## Determination of the biaxial strain in the (001) plane at which Y3ZnTlP4 (P-43m) attains a specified maximum zone-centre phonon frequency without LO shift

The aim is to find the biaxial strain in the (001) plane at which Y3ZnTlP4 (P-43m) has a maximum zone-centre phonon frequency without LO shift of 302.6 cm⁻¹, to within 0.4 cm⁻¹. Calculations were performed with PBE using the unnamed plane-wave code. Results exist for the settings -1.6, -0.8, 0, +0.8 and +1.6 % only. Intermediate settings were not computed.

Starting at 0 %, the value obtained is 296.6 cm⁻¹. The value is lower than required. A second run, at +1.6 %, is needed to see which way it changes, and it gives 294.4 cm⁻¹.

Moving in that direction led away from the target. The next calculation, at -1.6 %, gives 302.7 cm⁻¹. The target is reached at -1.6 %, where the result is 302.7 cm⁻¹, after three runs. For reference, interpolation between the runs gives about -1.574 % for exactly 302.6 cm⁻¹.

The table below summarises the runs described above, listed in the sequence in which they were made.

<table>
<tr><th>strain (%)</th><th>max. phonon at Γ, no LO shift (cm⁻¹)</th></tr>
<tr><td>0</td><td>296.6</td></tr>
<tr><td>1.6</td><td>294.4</td></tr>
<tr><td>-1.6</td><td>302.7</td></tr>
</table>